## Matching a set Debye temperature within crystals of space group R3c that contain oxygen

Among 12 crystals of space group R3c that contain oxygen, a Debye temperature of 442.96 K (tolerance 9.00 K) is sought. Each candidate is calculated in turn with SevenNet-0 using SevenNet. Candidates and their mean nearest-neighbour distance, from prior calculations:

| candidate | mean nearest-neighbour distance (Å) |
|---|---|
| VIrO3 | 2.0199 |
| GaInO3 | 1.9922 |
| NaBiO3 | 2.1702 |
| ZnSnO3 | 2.0356 |
| ZrCoO3 | 2.0700 |
| HfZnO3 | 2.0296 |
| ZnSiO3 | 1.8329 |
| ZrZnO3 | 2.0392 |
| YGaO3 | 2.0269 |
| ScFeO3 | 2.0035 |
| ZrFeO3 | 2.0782 |
| AlInO3 | 1.9478 |

The choice follows a trend seen in earlier results for crystals of space group R3c that contain oxygen: where the mean nearest-neighbour distance is larger, the Debye temperature is mostly lower.

The first candidate is VIrO3, with a calculated Debye temperature of 340.43 K. Since the value is below the target, a candidate with a smaller mean nearest-neighbour distance follows: AlInO3, at 1.9478 Å. Result: 558.45 K. Linear estimate: mean nearest-neighbour distance about 1.9860 Å. Nearest remaining candidate: GaInO3, at 1.9922 Å. Result: 439.19 K. This is the crystal sought, and the search ends.